The task is to find the share of Zn replaced by Mg at which ZnO (rock salt) has a mean nearest-neighbour distance of 2.1450 Å, to within 0.0020 Å. The mean nearest-neighbour distance is calculated with PBE in VASP. We are restricted to runs at 0, 25, 50, 75 and 100 %.

At 75 %, the first calculation gives 2.1363 Å.

The value is below the target. With only one run, the direction is not yet known, so we try 100 % as well and obtain 2.1234 Å.

A straight line through the last two runs reaches the target at about 58 %. The nearest available setting is 50 %, which gives 2.1448 Å.

This is within the tolerance of the target, so the search ends here.

For reference, all runs from this solution are collected here in the order they were carried out.

```
share replaced (%)  mean nearest-neighbour distance (Å)
75                                               2.1363
100                                              2.1234
50                                               2.1448
```